The aim was to find which of 12 crystals that contain tin had a density of 7.903 g/cm³, within 0.200 g/cm³. The density was calculated for one candidate at a time with PBE in VASP 6.6.1.

The following table lists the mean atomic mass of each candidate, which was known before any calculation.

```
candidate,mean atomic mass (u)
Zn2CdSnO4 (P4mm),53.23
InCuAg5Sn (Pmm2),104.55
Si6SnC9 (P3m1),24.71
LiOsSn2O6 (Fm-3m),53.06
Cd2SnF6 (Cmcm),50.84
CoCuAgSn (F-43m),87.26
Ba3Ti2SnO9 (Cm),51.36
HfSn3O8 (R-3),55.22
Si2SnPb5 (P3m1),151.36
In7Ag4Sn (P-43m),112.83
HfCd2SnO6 (I4/m),61.80
MgSn4O5 (R3m),57.91
```

In earlier results for crystals that contain tin, those with a higher mean atomic mass mostly also had a higher density, and this trend guided the search.

1. The search began with CoCuAgSn, whose density came out as 9.333 g/cm³.
2. Being too high, this pointed to a crystal with a lower mean atomic mass. The choice was MgSn4O5, with 57.91 u, and it gave 4.963 g/cm³.
3. The value fell short of the target, so the search moved to a higher mean atomic mass, taking HfCd2SnO6 (61.80 u). It gave 7.925 g/cm³.

The search ended here, since this crystal was the one being looked for.